Which of the crystals of space group Pm-3m that contain antimony has the wanted Debye temperature

We look among 13 crystals of space group Pm-3m that contain antimony for one with a Debye temperature of 266 K, within 9 K. Each candidate is calculated separately with PET-OMAD-S in UPET 0.3.1. For each candidate we already have the mean atomic mass, which is shown here.

```
candidate,mean atomic mass (u)
Sb,122
Sc4SbP3,49
Sn4Sb3As,114
Sn4SbAs3,103
Y4Sb3P,94
Sc4Sb3As,78
Sc4SbAs3,66
Sc4Sb3P,72
La4SbP3,96
Ca3SbN,51
Y4SbP3,71
Sc4Bi3Sb,116
Sr3SbN,80
```

Previous results for crystals of space group Pm-3m that contain antimony indicate that the Debye temperature is mostly lower when the mean atomic mass is higher. That helps us choose among the candidates.

Our first candidate, Sc4SbP3, gives 431 K. That is too high, so the next candidate has a higher mean atomic mass: La4SbP3, with 96 u. It gives 194 K. A linear estimate from the last two points suggests a mean atomic mass near 82 u. The closest remaining candidate is Sr3SbN, at 80 u, which gives 327 K. Fitting a straight line to the last two results points to a mean atomic mass of about 87 u. The nearest candidate left is Y4Sb3P with 94 u, and we find 286 K. At this point the search has to stop. We were aiming for 266 K, and the rule we followed, together with what the calculations gave, narrows the mean atomic mass to between 94 u and 96 u. No untried candidate sits in that interval. Of all four runs, the one for Y4Sb3P came nearest, at 286 K.